**Selecting one of the crystals of space group Cm that contain sulfur by its density**

Which of 11 crystals of space group Cm that contain sulfur has a density of 5.3 g/cm³, within 0.1 g/cm³? The density is calculated one candidate at a time with AM05 in SIESTA 5.4.2. The mean atomic mass of each candidate is already known. It is listed below.

| candidate | mean atomic mass (u) |
|---|---|
| Ta2SbPS2 | 96.46 |
| MnHgS2 | 79.91 |
| MnCdS2 | 57.87 |
| CdHgS2 | 94.28 |
| Zn2CdHgS4 | 71.50 |
| Mg3Hg3SeS5 | 76.16 |
| Ti4SN4O | 29.56 |
| Mg3Hg3Se5S | 91.80 |
| MnZnS2 | 46.11 |
| MgCd4HgSe4S2 | 87.88 |
| MgCd4HgSeS5 | 76.15 |

For crystals of space group Cm that contain sulfur, a higher mean atomic mass mostly goes with a higher density. The choice of candidate follows this.

The first candidate is MnCdS2. Its density comes out at 4.3 g/cm³.

The value is below the target, so we pick a higher mean atomic mass. Zn2CdHgS4 has 71.50 u and gives 5.3 g/cm³.

This is the crystal sought. The search ends after two runs.